A search of crystals of space group Pmm2 for a given mean nearest-neighbour distance

Problem: find one of 15 crystals of space group Pmm2 with a mean nearest-neighbour distance of 2.26 Å, allowing 0.03 Å. Calculations use PBEsol in VASP, one candidate at a time. Each candidate's mean atomic mass, known in advance, is given below.

```
candidate   mean atomic mass (u)
Al4As2PN                      38
Ag5PdSn2                     110
HfTiCuBi3                    153
Ti2NbCo8W                     70
Ti2NbMoSi4                    50
AlIn5As2P4                    73
HfTiSi2                       71
Cd8Te7Se                     117
HfNbSiGe                      93
ZrTi3Si4                      43
Mo2AsP                        74
Ti2InTlS6                     61
AlCuRh2                       74
LiMn2AgO4                     36
Hf3SiO8                       58
```

The choice is guided by a trend seen in earlier results for crystals of space group Pmm2: a higher mean atomic mass mostly comes with a larger mean nearest-neighbour distance. We begin with Mo2AsP and obtain 2.48 Å. This result is too high. A crystal with a lower mean atomic mass is tried next. That is Ti2NbMoSi4, with a mean atomic mass of 50 u. It gives 2.59 Å. Ti2NbMoSi4 does not follow the expected trend, and its result lies further from the target. Factors other than the mean atomic mass play a part. We continue. Because the result is too high, a candidate with a lower mean atomic mass followed, namely LiMn2AgO4 with 36 u. The calculated value is 1.99 Å. Drawing a straight line through the last two points gives a target mean atomic mass of about 42 u. The candidate closest to this is ZrTi3Si4, with 43 u. It yields 2.60 Å. The value exceeds the target, so the choice moves to a lower mean atomic mass. Al4As2PN (38 u) gives 2.25 Å. The condition is satisfied, and the search is complete after five runs.